This section seeks, among 11 crystals that contain aluminium, a crystal whose minimum direct gap equals 4.73 eV to within 0.10 eV, with each candidate calculated in turn using LDA as implemented in CP2K. The geometries were not relaxed anew here, but taken from an earlier relaxation with PBEsol.

The mean atomic mass of each candidate is already known and is listed in the table below.

| candidate | structure | mean atomic mass (u) |
|---|---|---|
| VAlC2 | P6_3mc | 25 |
| AlGaInN3 | C2/m | 42 |
| Al3Ga2In2P7 | I-4m2 | 48 |
| AlInO3 | P6_3/mmc | 38 |
| AlGaHgO4 | R3m | 52 |
| Ga3AlN4 | Cm | 37 |
| AlBN2 | Pmc2_1 | 16 |
| LaAlO3 | cubic perovskite | 43 |
| Sc2AlGaSiO8 | Cm | 26 |
| Al3AsP2 | P3m1 | 36 |
| AlIn2N3 | Cm | 50 |

Earlier results for crystals that contain aluminium show that those with a higher mean atomic mass mostly have a smaller minimum direct gap, and this trend guides the choice of candidates. Starting with AlGaInN3, the calculation gives a minimum direct gap of 1.30 eV. This falls short of the target, and the search therefore turns to a crystal with a lower mean atomic mass, namely AlBN2 (16 u). Its result is 4.73 eV. This crystal thus meets the target of 4.73 eV, which concludes the search.